Suppose we want the band gap of Mg4SiGeO8 (P3m1) to be 3.741 eV, within 0.010 eV. At which biaxial strain in the (0001) plane does this happen? We find out through calculations with PBE, run in ABINIT 10.8.3. Only -1.5, 0, +1.5 and +3 % are available as settings for the runs, and any answer must be chosen from among them.

At 0 %, the starting point of the search, the result is 3.825 eV. That lies above the target, and one run alone cannot tell us the direction. A second run at +3 % gives 3.640 eV. A straight line through the last two runs reaches the target at about +1.4 %. The nearest setting available is +1.5 %, and it gives 3.740 eV. This is close enough to 3.741 eV to count as a match, so no further runs are needed. In total we made three runs.